### Finding the strain along [0001] under uniaxial stress that gives BaTiO3 (R3m) a target uniaxial stress

The task is to find the strain along [0001] under uniaxial stress at which BaTiO3 (R3m) has a uniaxial stress of -2.16 GPa, to within 0.40 GPa. The calculations use PBE in VASP. Keep in mind that runs are possible only at -2, -1, +1 and +2 %.

Our first calculation is at +2 %. It gives 3.49 GPa.

At this point the value is too high. Recall that more stretching needs more tensile stress. Following this, we move to -1 %, which gives -2.03 GPa. This is close enough to -2.16 GPa, so the search is complete after two runs.